## Locating the pressure that yields the required band gap in NaLuTi2O6 (Amm2)

At which pressure does the band gap of NaLuTi2O6 (Amm2) come to 3.92 eV, within 0.01 eV? Calculations with HSE06, run in the unnamed code, are used to find out. The geometries come from an earlier relaxation with PBE. Calculations are available only at 0, 2.5, 5 and 7.5 GPa.

The first run, at 0 GPa, gives 4.04 eV.

With the first result too high at an end of the range, only one side of the settings was left to try. Setting 5 GPa came next and yielded 3.95 eV.

On a linear estimate from the two latest runs, the target lies near 6.7 GPa. The nearest setting is 7.5 GPa, giving 3.92 eV.

The result is within the tolerance, and no further runs are needed.